# Finding the biaxial strain in the (001) plane that gives LuS (rock salt) a chosen density

The aim here is to find the biaxial strain in the (001) plane at which LuS (rock salt) has a density of 9.064 g/cm³, within 0.020 g/cm³. The density was calculated with PBEsol in the unnamed code. Runs could be performed only at -0.75, 0, +0.75 and +1.5 %.

At 0 %, the first calculation yields 9.199 g/cm³.
Our value is too high. We know that stretching a crystal usually lowers its density, so the next setting to try is +1.5 %, and it yields 8.956 g/cm³.
Fitting a straight line to the last two points gives an estimate of about +0.83 %. The next run is at the nearest available setting, +0.75 %, and gives 9.075 g/cm³.
This is within the tolerance of the target, and the search ends here.